## The share of Hf replaced by Ti required for a prescribed volume per atom in ZrHf3O8 (I-42m)

The aim is to find the share of Hf replaced by Ti at which the volume per atom of ZrHf3O8 (I-42m) equals 10.7 Å³ to within 0.1 Å³. I use r2SCAN calculations carried out with VASP 6.6.1. I could only run calculations at 0, 33.3, 66.7 and 100 %, so the answer is restricted to these settings.

A first calculation at 0 % results in 11.0 Å³.

My first result, obtained at one limit of the settings, exceeded the target. With only one direction left to explore, I ran 33.3 % next and obtained 10.9 Å³.

The last two runs, joined by a straight line, put the target at roughly 100 %. At 100 %, the nearest available setting, I find 10.3 Å³.

Following a straight line through the last two runs, the target should lie near 56 %. The nearest available setting, 66.7 %, gives 10.7 Å³.

This is close enough to 10.7 Å³ to meet the tolerance, and I stopped there.